At which pressure does the volume per atom of Ta2S5 (Cmmm) reach 22.9 Å³, to within 0.1 Å³? Calculations with PET-OMAD-S in UPET 0.3.1 answer the question. The available runs cover 0, 1.5, 3 and 4.5 GPa and nothing in between.

Starting from 0 GPa, the calculation gives 23.9 Å³.

It is known that pressure lowers the volume per atom. With the current value too high, the search moves to 3 GPa and obtains 22.9 Å³.

With the target reached within the tolerance, no further runs are needed. In total the search took two runs.